We seek, among 12 crystals that contain scandium, one whose elastic constant C12 is 40.1 GPa within 4.0 GPa, calculating the elastic constant C12 of one candidate at a time with PBEsol in the unnamed plane-wave code. Volume per atom of the candidates, from earlier calculations:

```
candidate          structure  volume per atom (Å³)
ScAlO3      cubic perovskite                 9.397
ScTe               NiAs type                24.551
Sc2GeS                  R-3m                18.646
Sr2ScNbO6              Fm-3m                13.085
Sc2GaIn2N5               R3m                11.362
YSc3InN5                 R3m                12.047
ScAl               CsCl type                18.709
ScGaO3                   R32                10.633
ScInPdPt               F-43m                17.092
Sc2N                I4_1/amd                15.529
Sc3ZnO                 Pm-3m                16.030
BaSc2B2O7                R32                17.479
```

Among crystals that contain scandium, a larger volume per atom has mostly gone with a lower elastic constant C12 in earlier results. The choice of candidate follows this trend. Run 1, Sc2N: 66.2 GPa. Since the last result is too high, the next candidate has a larger volume per atom: Sc2GeS, at 18.646 Å³, giving 67.2 GPa. With Sc2GeS, the result moved away from the target. The rule of thumb fails here, so volume per atom is not the only factor. The search continues. Since the last result is too high, the next candidate has a larger volume per atom: ScAl, at 18.709 Å³, giving 73.0 GPa. Result for ScAl: further from the target, against expectation from volume per atom. The search continues nonetheless. Since the last result is too high, the next candidate has a larger volume per atom: ScTe, at 24.551 Å³, giving 39.1 GPa. This crystal is the one sought, and the search ends.